**Search over share of P replaced by As for a prescribed lattice parameter a of Cd2SiGeP4 (I-4)**

The aim here is to find the share of P replaced by As for which Cd2SiGeP4 (I-4) has a lattice parameter a of 5.867 Å, to within 0.010 Å. Calculations were carried out with the unnamed plane-wave code at the r2SCAN level. Runs are available at 0, 25, 50, 75 and 100 % and at no other settings.

Starting at 100 %, we obtain 5.950 Å. Since the first run was made at an extreme setting and the value obtained was too high, the remaining settings all lie on one side. Of these, 50 % is the next, and it gives 5.834 Å. The last two values, joined by a straight line, point to about 64 %. Since 75 % is the closest available setting, it was used next and gives 5.894 Å. Although the target of 5.867 Å is bracketed by the results for the adjacent settings 50 % and 75 %, both lie outside the tolerance. Of the two, 75 % gives the closer value, 5.894 Å. Linear interpolation suggests that the target would be reached at roughly 64 %.